Using PBEsol in CP2K 2026.2, I calculated the band gap for one candidate at a time, to find which of 9 crystals that contain zinc reaches 0.35 eV within 0.08 eV. The crystal structures had been relaxed beforehand with r2SCAN.

Below is the mean atomic mass of every candidate, which did not need to be calculated:

```
candidate             mean atomic mass (u)
HfZn4SnO8 (P2/m)                        49
ZnSnAsP (I2_12_12_1)                    72
Zn4TeSe2S (Cm)                          72
SrZnO2 (Cmcm)                           46
ZnSe (P6_3mc)                           72
ZnCdSi4O10 (Amm2)                       28
ZnHg3SeS3 (Pm)                         105
CaZn2P2 (P-3m1)                         47
ZnCdO2 (Cm)                             52
```

For crystals that contain zinc, earlier results indicate that the band gap is mostly smaller where the mean atomic mass is higher. The choice of candidates followed this.

The first calculation, for SrZnO2, gave 1.98 eV. As the value was too high, I moved to ZnSnAsP, whose mean atomic mass of 72 u is higher. It gave 0.32 eV. This is the crystal sought. The search took two runs in total.